Goal: a formation energy of -0.28 eV/atom, within 0.06 eV/atom, among 11 crystals that contain potassium. Candidates are run singly with PBE in CP2K 2026.2.

The candidates and their volumes per atom, from earlier calculations:

```
candidate,volume per atom (Å³)
RbKLa2Se4 (C2/m),34.068
KSn2BiO6 (Amm2),14.525
KBiO2 (R-3m),18.180
KNa2AlF6 (Fm-3m),15.743
CsKAu2 (P4/mmm),37.136
KCrP2O7 (C2),15.736
KYPt2Sb2 (Pmm2),24.603
KNa2SbI6 (P4/m),47.586
K2CaIN (P4/mmm),31.551
K2WBr6 (Fm-3m),32.611
KLuHf2Se6 (Amm2),28.874
```

Earlier results for crystals that contain potassium show that those with a larger volume per atom mostly have a higher formation energy. This guides the choice of the next candidate.

KSn2BiO6 is calculated first and gives -1.29 eV/atom. The result is below target. Next is KLuHf2Se6, with a larger volume per atom of 28.874 Å³, giving -1.24 eV/atom. To raise the value, CsKAu2 (volume per atom 37.136 Å³, so larger) is tried: -0.26 eV/atom. With this result inside the tolerance, this crystal is the answer. The search ends.